### On the biaxial strain in the (001) plane required for a given density of Zr2SO3 (Pmm2)

This section seeks the biaxial strain in the (001) plane that brings the density of Zr2SO3 (Pmm2) to 4.318 g/cm³ within 0.006 g/cm³, using a series of PET-OMat-S calculations in UPET. The set of settings at which calculations were possible is limited to -2, -1, 0, +1 and +2 %.

The first calculation, at 0 %, gives 4.291 g/cm³. Given that the present result is too low, and given that stretching a crystal usually lowers its density, the appropriate next setting is -2 %. It gives 4.343 g/cm³. A straight line through the last two results reaches the target at about -1.0 %. The nearest available setting is -1 %, which gives 4.319 g/cm³. Since this agrees with the target of 4.318 g/cm³ to within the tolerance, the search concludes after three runs.

All of the calculations mentioned in the preceding paragraphs are summarised below in chronological order.

\begin{tabular}{lr}
\hline
strain (\%) & density (g/cm³) \\
\hline
0 & 4.291 \\
-2 & 4.343 \\
-1 & 4.319 \\
\hline
\end{tabular}